Strain along [11-20] under uniaxial stress needed for GaSe (P6_3mc) to reach a target band gap

Calculations with r2SCAN+D3(BJ) in GPAW 26.7.0 were run to find the strain along [11-20] under uniaxial stress that brought the band gap of GaSe (P6_3mc) to 1.51 eV within 0.01 eV. Runs were restricted to -0.5, 0, +0.5 and +1 %.

At 0 %, the initial run yielded 1.46 eV.

The first value was below the target. A probe at +1 % was made next and yielded 1.37 eV.

A linear estimate from the last two results put the target at about -0.56 %. The run was made at -0.5 %, the closest setting, and gave 1.51 eV.

This was within the tolerance, and the search ended after three runs.